### Screening crystals that contain tantalum for a wanted longitudinal speed of sound

Out of 14 crystals that contain tantalum, which one has a longitudinal speed of sound of 4.503 km/s, to within 0.090 km/s? I calculated the candidates one by one with PET-OMat-S in UPET.

Here is the mean atomic mass of every candidate, which is already available.

\begin{tabular}{lrr}
\hline
candidate & structure & mean atomic mass (u) \\
\hline
TaV2N3 & P-6m2 & 54 \\
TaPb2BiO6 & C2/m & 90 \\
TaNbCrN3 & P3m1 & 61 \\
Ta6Si2B & P-62m & 128 \\
Ta8Ni3Pt & Ibam & 152 \\
TaCr2WN2 & P4mm & 83 \\
TaNb2Al7Ni2 & Cm & 56 \\
Ta2NiO6 & Cmmm & 57 \\
Ta2VMoP4 & Pm & 79 \\
Ca3TaO4 & Pm-3m & 46 \\
Ta5W2C7 & R-3m & 97 \\
Ta4Nb3C7 & R3m & 78 \\
TaNi2Si & P4mm & 82 \\
TiTaAl9W & Fmm2 & 55 \\
\hline
\end{tabular}

To choose the next candidate, it helps that for crystals that contain tantalum a higher mean atomic mass has mostly gone with a lower longitudinal speed of sound in earlier results. The first candidate is Ta5W2C7, with a longitudinal speed of sound of 6.118 km/s. The value is above the target. A crystal with a higher mean atomic mass is needed, so I took Ta8Ni3Pt (mean atomic mass of 152 u), and it gives 4.522 km/s. So this is the one, and the search ends after two runs.